Target for TiO2 (C2/m): a lattice parameter a of 12.26 Å, within 0.01 Å. I vary the pressure and calculate each setting with PET-OMat-S in UPET. My calculations are restricted to 0, 2, 4 and 6 GPa, so the answer has to come from those runs.

Starting point: 0 GPa, giving 12.30 Å. The value so far is too high. Since pressure usually shortens the lattice parameters, I moved to 2 GPa, which gives 12.26 Å. This is close enough to 12.26 Å, and the search ends.